Thickness of a film with (100) faces needed for a chosen minimum direct gap in GaAlP2 (P-4m2)

Question: at which thickness of a film with (100) faces does the minimum direct gap of GaAlP2 (P-4m2) reach 1.339 eV, within 0.030 eV? We answer this with PBEsol+D3 calculations in GPAW. We did not relax the structures again here. They had already been relaxed with PBE. Runs are only possible at 5.8, 9.7, 13.6 and 17.5 Å.

Starting point: 9.7 Å. This gives 1.286 eV.

The result lies below the target. A second run at 13.6 Å should show the direction. It gives 1.353 eV.

The result falls within the tolerance. The search is done, with two runs in total.